Finding a crystal with a target band gap among crystals of two elements

Which of 8 crystals of two elements has a band gap of 7.5 eV, within 0.1 eV? To answer this, we run HSE06 calculations in VASP 6.6.1, one candidate at a time. Before these calculations, we relax the crystal structures with PBE.

Before the search, we collect the known mean atomic mass of every candidate in a table.

```
candidate         mean atomic mass (u)
Si3Ge (R3m)                       39.2
NaSb (P2_1/c)                     72.4
ScSb (P6_3/mmc)                   83.4
Si3Ge5 (P3m1)                     55.9
SiSn (Pmm2)                       73.4
CdTe (rock salt)                 120.0
SiO2 (Pna2_1)                     20.0
NbAs2 (C2/m)                      80.9
```

Among crystals of two elements, a higher mean atomic mass mostly goes with a smaller band gap, according to earlier results. This guides which candidate I pick next.

We start with SiSn, whose band gap comes out at 0.4 eV. This is below the target, so we pick a crystal with a lower mean atomic mass next: SiO2, with a mean atomic mass of 20.0 u. It gives 7.4 eV. The search stops here, after two runs, because this crystal meets the target closely enough.